Biaxial strain in its plane and the electron affinity of Sc2Ge2Se5 (single layer): locating a target value

Exercise: at which biaxial strain in its plane does the electron affinity of Sc2Ge2Se5 (single layer) reach 4.84 eV, within 0.02 eV? We answer this with calculations using HSE06 in VASP. All structures were first relaxed. This was done with LDA. The allowed settings are -1, 0, +1 and +2 %. We cannot run a calculation at any other setting.

The first setting is −1 %. The value there is 4.42 eV. Step 2. The value from the first run is too low. That run used an end setting, so all remaining settings lie on one side of it. We take 0 % next. The result is 4.57 eV.

A straight line through the last two runs reaches the target at about +1.8 %. The nearest setting available is +2 %. It gives 4.85 eV. This meets the target of 4.84 eV within the tolerance. The search took three runs.